Question: at which pressure does the lattice parameter b of GaB5P3N3 (Amm2) reach 8.965 Å, within 0.001 Å? Answered by calculations with PBE+D3(BJ) in CP2K 2026.2. The admissible settings are 0, 0.5, 1 and 1.5 GPa, and no others.

Starting at 0 GPa: 8.982 Å. It is known that pressure usually shortens the lattice parameters. With the value too high, the search moves to 1 GPa, which gives 8.971 Å. By a straight line through the last two points, the target lies at about 1.55 GPa. Next run at 1.5 GPa, the nearest possible setting, gives 8.965 Å. This is within the tolerance, and the search ends.